We seek, among 9 crystals that contain selenium, a crystal whose band gap is 0.49 eV to within 0.07 eV. Each candidate is calculated in turn using evGW0@r2SCAN in VASP. All structures had been relaxed with HSE06 before these calculations were made.

The candidates and their known mean atomic masses:

| candidate | mean atomic mass (u) |
|---|---|
| Y2Cu2SeSO2 (Imma) | 56.0 |
| CaAl4As4Se (R3m) | 52.7 |
| ZnAl4As4Se (R3m) | 55.2 |
| Ge4Te3Se (Pm) | 94.0 |
| In2Ag2TeSe3 (C2) | 101.2 |
| Ga2Ag2TeSe3 (C2) | 90.0 |
| CdCu2SiSe2S2 (Fmm2) | 61.2 |
| Ge2Bi2Se5 (Cm) | 106.5 |
| BeSe (NiAs type) | 44.0 |

Among crystals that contain selenium, a higher mean atomic mass mostly goes with a smaller band gap, according to earlier results. The search uses this rule. The first run concerns CaAl4As4Se and gives 2.27 eV. The value exceeds the target, so the choice moves to a higher mean atomic mass. Ge2Bi2Se5 (106.5 u) gives 0.52 eV. The result meets the target of 0.49 eV, so this is the crystal that was looked for.